**Search among crystals that contain niobium for a target density**

Among 12 crystals that contain niobium, one with a density of 6.78 g/cm³ is sought. The tolerance is 0.40 g/cm³. Calculations use PET-OMat-S in UPET and cover one candidate per run. The mean atomic mass is available for all candidates. The table shows it.

```
candidate     structure  mean atomic mass (u)
Nb2CN              R-3m                    53
NbC           rock salt                    52
TiNbAl3NiRu4       Amm2                    68
Ta2NbRu3         P4/mmm                   126
Ta2NbP3           P-3m1                    91
NbW3               R-3m                   161
Ti5NbC2N2            C2                    38
TiTa2NbO8          Cmmm                    53
TiNbV2Si8          Pmm2                    39
NbW2Mo             P4mm                   139
Ba4NbSbS8          C2/m                    73
NbWSi2Ge2          Amm2                    80
```

Guide for the search: earlier results for crystals that contain niobium. In these, the density is mostly higher where the mean atomic mass is higher. First, NbWSi2Ge2 is tried. Its density is 8.77 g/cm³. Since the value is too high, Nb2CN follows. Its mean atomic mass of 53 u is lower. The calculation gives 7.77 g/cm³. Too high. The next pick is TiNbV2Si8, whose mean atomic mass is lower, at 39 u. It gives 4.65 g/cm³. Linear estimate: mean atomic mass of about 49 u. Nearest remaining candidate: NbC, at 52 u. Result: 7.62 g/cm³. After four runs, the search is closed without a result. By the guiding rule and the values obtained, the wanted crystal should have a mean atomic mass between 39 u and 52 u. No remaining candidate has a mean atomic mass in that range. The nearest value came from NbC, at 7.62 g/cm³.